**Search over biaxial strain in the (001) plane for a specified density of WSi2 (I4/mmm)**

The task is to find the biaxial strain in the (001) plane at which the density of WSi2 (I4/mmm) reaches 9.86 g/cm³, to within 0.02 g/cm³. Calculations with PBE in Quantum ESPRESSO are used to answer it. For this study, calculations are possible at -2.25, -1.5, -0.75 and 0 % and at no other setting.

We began at 0 %, which gives 9.73 g/cm³. The value so far is too low. Since stretching a crystal usually lowers its density, the next setting is -1.5 %, on the side this indicates. It gives 9.97 g/cm³. A straight line through the last two runs suggests -0.81 %. The nearest setting that can be used is -0.75 %, giving 9.85 g/cm³. The result is within tolerance of the target of 9.86 g/cm³, and the search closes here.